### Adjusting pressure to reach a given lattice parameter a in ZnS (zinc blende)

For ZnS (zinc blende), the pressure giving a lattice parameter a of 5.18 Å, within 0.01 Å, is located through PBEsol calculations in Quantum ESPRESSO 7.5. The available settings are limited to 0, 2.5, 5, 7.5 and 10 GPa. No other values can be run.

A first calculation at 0 GPa yields 5.35 Å. Pressure usually shortens the lattice parameters. As the value is too high, 5 GPa is the next setting to try. It gives 5.25 Å. A straight line through the last two runs reaches the target near 8.5 GPa. The nearest available setting, 7.5 GPa, gives 5.21 Å. From a straight line through the last two points, the target lies near 9.4 GPa. At 10 GPa, the nearest setting, the result is 5.18 Å. That meets the target within the tolerance. The search stops here after four runs.